### Screening of crystals of three elements for a target formation energy

A formation energy of -0.3641 eV/atom, within 0.0900 eV/atom, is sought among 13 crystals of three elements. For this purpose, the candidates are calculated individually with VASP at the PBEsol level.

For all candidates, the mean atomic mass is available beforehand. The values are listed below.

```
candidate,mean atomic mass (u)
HfMoC (P31m),95
BaLiF3 (cubic perovskite),40
TiTa2N3 (P-6),75
AlBiO4 (P6_3mc),50
HfTiS4 (P-4m2),59
TaAlAs (C2),94
In3Pt3Sn2 (Pm),146
CdPb3S4 (Pm-3m),108
K5BrCl4 (R-3m),42
SiGe3Pb2 (Cm),110
YAsO4 (I4_1/amd),38
TiSiN2 (P4/nmm),26
Ta2NbN5 (Cmc2_1),66
```

Among crystals of three elements, earlier results indicate that the formation energy is mostly higher where the mean atomic mass is higher. This trend was used in selecting candidates.

The first candidate is SiGe3Pb2, for which a formation energy of 0.2573 eV/atom is obtained.

A crystal with a lower mean atomic mass is required because the result lies above the target. TaAlAs, with a mean atomic mass of 94 u, is calculated next and gives -0.3016 eV/atom.

This crystal is thus the one sought, and no further candidates were calculated. In total, two runs were made.